## Determination of the pressure at which ZrSi2PbO8 (Pmmm) attains a target density

For ZrSi2PbO8 (Pmmm), the pressure giving a density of 6.166 g/cm³, with a tolerance of 0.020 g/cm³, was searched for. The calculations were carried out at the PBE level using Quantum ESPRESSO. The accessible settings are restricted to 0, 2.5, 5, 7.5 and 10 GPa, and no runs are possible at any other value.

At 0 GPa, a value of 6.000 g/cm³ was obtained in the first run.
So far the result is too low. It is known that pressure raises the density. Accordingly, 2.5 GPa is chosen as the next setting, and 6.084 g/cm³ is obtained.
Drawing a straight line through the last two points yields about 4.9 GPa for the target. The next run was therefore performed at 5 GPa, giving 6.161 g/cm³.
The tolerance is met, and the search is concluded with three runs in total.